### Which biaxial strain in its plane brings ZrS2 (single layer) to the wanted ionisation energy

You wanted to know at which biaxial strain in its plane ZrS2 (single layer) has an ionisation energy of 7.23 eV, to within 0.02 eV. I ran PBE0@PBE in GPAW 26.7.0 at several settings to find out. For the geometries, I used structures relaxed with PBEsol. Only -1, 0, +1 and +2 % are available as settings for these runs.

Starting at 0 %, the calculation gave 7.26 eV. Since the value was too high and a single run gives no direction, I tried −1 % next and got 7.18 eV. Neither of the adjacent settings −1 % and 0 % gets within the tolerance, although 7.23 eV lies between what they give. The best of them is 0 %, with 7.26 eV. By linear interpolation the target would be reached at about −0.4 %, which is not one of the available settings.